To identify which of 10 crystals of space group P3m1 that contain oxygen reaches a density of 13.650 g/cm³, within 0.300 g/cm³, the candidates are calculated in turn with PBEsol in the unnamed plane-wave code. Known values of the mean atomic mass are given for all candidates in the following table.

```
candidate  mean atomic mass (u)
AlIn3C2O2                  53.4
AlWCO                      59.7
Hf2SiPbO8                  60.0
MgHg7O8                    97.3
W2CO                       98.9
LaAgSeO                    85.4
CaGeCO                     35.2
MgCd2NiO4                  46.5
LaLuY2O6                   58.8
Si3GeO8                    23.7
```

Earlier results for crystals of space group P3m1 that contain oxygen show that a higher mean atomic mass mostly goes with a higher density. This is used to guide the choice. The first candidate is LaLuY2O6, for which a density of 7.103 g/cm³ is obtained. The value lies below the target. The next candidate, W2CO, has a higher mean atomic mass (98.9 u) and yields 13.701 g/cm³. The crystal sought is thus found after two runs.